## A wanted density of states near the Fermi level among crystals that contain ruthenium

Target: a density of states near the Fermi level of 0.202 states/eV per atom, within 0.040 states/eV per atom. Candidates: 11 crystals that contain ruthenium. I calculate them one by one with PBE, in CP2K.

I start from the mean nearest-neighbour distances calculated earlier for each candidate.

| candidate | structure | mean nearest-neighbour distance (Å) |
|---|---|---|
| AlCo2Ru | Heusler | 2.536 |
| Sr2Ru2N3F3 | Fmm2 | 2.137 |
| Ta3Al3Ru2 | Pmm2 | 2.670 |
| Co2RuMo | P4/mmm | 2.597 |
| Sr2RuS2O2 | Imm2 | 2.328 |
| NiPdRuSi6 | I4mm | 2.408 |
| NbCoRu2 | P4/mmm | 2.707 |
| TiNb2Ru3 | P4/mmm | 2.705 |
| TaCo3Ru3Mo | Pm | 2.593 |
| AgRu | P4/mmm | 2.653 |
| BaSrRuPbO6 | I-4 | 2.159 |

Previous results for crystals that contain ruthenium link mean nearest-neighbour distance and density of states near the Fermi level. Those with a larger mean nearest-neighbour distance mostly have a higher density of states near the Fermi level, and I choose on that basis.

1. I begin with Ta3Al3Ru2 and get a density of states near the Fermi level of 0.546 states/eV per atom.
2. The result is above the target, so the next pick has a smaller mean nearest-neighbour distance. That is AlCo2Ru, with 2.536 Å, and it gives 0.585 states/eV per atom.
3. The rule of thumb fails for AlCo2Ru: its result moved away from the target. The mean nearest-neighbour distance alone is not enough. I continue. Being too high, the value calls for a smaller mean nearest-neighbour distance. For Sr2RuS2O2, with 2.328 Å, the result is 0.473 states/eV per atom.
4. Too high. Moving to a smaller mean nearest-neighbour distance, the next choice is BaSrRuPbO6 (2.159 Å), which yields 0.230 states/eV per atom.

This crystal fits, which ends the search.